Selecting from crystals of 5 elements by effective hole mass

Among 10 crystals of 5 elements, the search looks for an effective hole mass of 0.26 mₑ, within 0.06 mₑ. Each candidate is calculated in turn with PBE in VASP. Candidates and their band gap, known from earlier calculations:

| candidate | structure | band gap (eV) |
|---|---|---|
| K8Ag2Au2BiSb3 | Cm | 1.08 |
| RbZn2BO3F2 | R32 | 3.39 |
| MgSi2Ge2Sn3N8 | P1 | 1.14 |
| CsKLaAgCl6 | F-43m | 3.46 |
| Al3GaSbAs2P | Amm2 | 0.65 |
| MgZn2CdSe2S2 | Cmm2 | 1.43 |
| Al4GaInB2P8 | Pm | 0.70 |
| MgZn2Cd3Hg2Te8 | C2 | 0.48 |
| BaTiSnPbO6 | Pm | 2.01 |
| Al2Ga3SbAs3P | Cm | 0.46 |

The choice is guided by earlier results for crystals of 5 elements: where the band gap is larger, the effective hole mass is mostly larger as well.

Calculated first, MgZn2CdSe2S2 has an effective hole mass of 0.36 mₑ. Too high. Next comes MgSi2Ge2Sn3N8, with a smaller band gap of 1.14 eV, giving 0.81 mₑ. For MgSi2Ge2Sn3N8, the result moved away from the target. Band gap does not tell the whole story, so the search continues. Since the value exceeds the target, Al2Ga3SbAs3P was taken next because of its smaller band gap of 0.46 eV. The result is 0.14 mₑ. The last two results, on a straight line, call for a band gap near 0.58 eV. Al3GaSbAs2P comes closest with 0.65 eV and gives 0.16 mₑ. To bring the value up, Al4GaInB2P8 follows, whose band gap of 0.70 eV is larger. Result: 0.29 mₑ. This crystal is the one looked for, found after five runs.